Which of 11 crystals that contain aluminium has a Young's modulus of 71.86 GPa, within 10.00 GPa? The Young's modulus is calculated for one candidate at a time, with PET-MAD-S 1.6+D3(BJ) in UPET 0.3.1.

Earlier calculations give the mean nearest-neighbour distance of each candidate. The table lists them.

| candidate | mean nearest-neighbour distance (Å) |
|---|---|
| AlGa2As3 (P3m1) | 2.4413 |
| AlAgHg2Te4 (I-42m) | 2.6935 |
| Al2CS (P3m1) | 2.0256 |
| Sc5AlIn2N8 (P2) | 2.1736 |
| AlSb (zinc blende) | 2.6641 |
| Al4GaSb5 (R3m) | 2.6570 |
| Al3As2P (Cc) | 2.3943 |
| Al2GaIn2As5 (Pm) | 2.4823 |
| CaAlPO (P6_3mc) | 2.0454 |
| AlGa2As3 (I-4m2) | 2.4420 |
| YScAlN3 (P3m1) | 2.2074 |

Among crystals that contain aluminium, a larger mean nearest-neighbour distance mostly goes with a lower Young's modulus. Earlier results show this. We use it to pick the next candidate. First up: YScAlN3, with a Young's modulus of 316.87 GPa. The value is above the target. Next is AlAgHg2Te4, with a larger mean nearest-neighbour distance of 2.6935 Å. It gives 35.12 GPa. By a straight line through the last two points, the target needs a mean nearest-neighbour distance near 2.6301 Å. Al4GaSb5 is closest, at 2.6570 Å, and gives 68.39 GPa. Close enough. This is the crystal with a result near 71.86 GPa, and no more candidates are needed.